Finding a crystal with a chosen bulk modulus among crystals that contain carbon

We search 10 crystals that contain carbon for a bulk modulus of 286.35 GPa, within 5.00 GPa, calculating one candidate at a time with optB88-vdW in CP2K. The table below collects the formation energy of each candidate, as earlier calculations give it.

```
candidate	formation energy (eV/atom)
TiTaC2 (P4/mmm)	-0.97
TaVC2 (P4/mmm)	-0.64
TaNbC2 (P4/mmm)	-0.71
Ti3AuC (Pm-3m)	-0.72
Hf2CN4 (P-3m1)	-1.43
HfTiC2 (P4/mmm)	-1.04
HfTaC2 (P4/mmm)	-1.01
ZrHfCN (P3m1)	-1.47
TaC (rock salt)	-0.79
HfWCN (P4/mmm)	-0.78
```

If we look at earlier results for crystals that contain carbon, a higher formation energy mostly comes with a higher bulk modulus. We choose the next candidate with that in mind.

We start with Hf2CN4, and its bulk modulus comes out at 174.90 GPa.

Too low. We move to a higher formation energy and take TaC, whose formation energy is -0.79 eV/atom. It gives 324.88 GPa.

The linear estimate from our last two results points to a formation energy of about -0.95 eV/atom. We take TiTaC2, nearest at -0.97 eV/atom, and get 291.93 GPa.

A straight line through the last two results puts the target at a formation energy of about -1.00 eV/atom. Of the crystals left, HfTaC2 comes nearest, at -1.01 eV/atom, and gives 283.15 GPa.

This crystal meets 286.35 GPa, and we need to look no further.